## Choosing among crystals of space group Cm by their minimum direct gaps

The task is to find, among 12 crystals of space group Cm, one whose minimum direct gap is 2.539 eV to within 0.100 eV. Each candidate is calculated separately with PBE in SIESTA 5.4.2. The geometry of each crystal was taken from a previous relaxation with PBEsol. The mean atomic mass of every candidate is already known and is listed below.

| candidate | mean atomic mass (u) |
|---|---|
| AlGaO3 | 28.9 |
| Al2SiGeO7 | 24.2 |
| Sc2AlGaO6 | 28.3 |
| AlGa2InO6 | 37.7 |
| AlGa5P6 | 46.8 |
| YAl4GaN6 | 29.2 |
| Y2AlGaP4 | 49.8 |
| YSc4InN6 | 39.0 |
| Y2AlGaAs4 | 71.8 |
| Zn2CdHgS4 | 71.5 |
| Y2AlGaN4 | 41.3 |
| Y2HfTiO7 | 46.9 |

In crystals of space group Cm, as earlier results show, the minimum direct gap is mostly smaller where the mean atomic mass is higher. This points to which candidate to take.

We begin with YSc4InN6. Its minimum direct gap comes out as 1.004 eV. The value falls short of the target, which points to a crystal with a lower mean atomic mass. Al2SiGeO7 has 24.2 u, and its calculation gives 3.581 eV. A straight line through the last two results puts the target at a mean atomic mass of about 30.2 u. Among the remaining candidates, YAl4GaN6 comes nearest, with 29.2 u, and gives 3.063 eV. From a straight line through the two latest results, we expect the target near a mean atomic mass of 34.3 u. The nearest remaining candidate is AlGa2InO6, with 37.7 u, which gives 2.315 eV. To summarize the outcome: the wanted crystal should have a mean atomic mass between 29.2 u and 37.7 u, judging by the results and by the rule used throughout. None of the untried candidates lies there, so the search stops without a match. For reference, the closest value is 2.315 eV, found for AlGa2InO6.